Which strain along [001] under uniaxial stress gives ZnCdHg2Te4 (Pmm2) the wanted volume per atom

The question is at which strain along [001] under uniaxial stress the volume per atom of ZnCdHg2Te4 (Pmm2) reaches 33.39 Å³, within 0.02 Å³. I answered it with r2SCAN calculations in VASP. The available settings for runs are -2.4, -1.2, 0, +1.2 and +2.4 %, and no others.

Starting at 0 % gives 33.58 Å³.

The value so far is too high. Since stretching a crystal usually gives it more volume, the next run was -1.2 %, which gave 33.49 Å³.

From a straight line through the last two points, the target falls at about -2.5 %. At -2.4 %, the nearest setting, the result is 33.40 Å³.

This meets the target of 33.39 Å³ within the tolerance, and the search stops after three runs.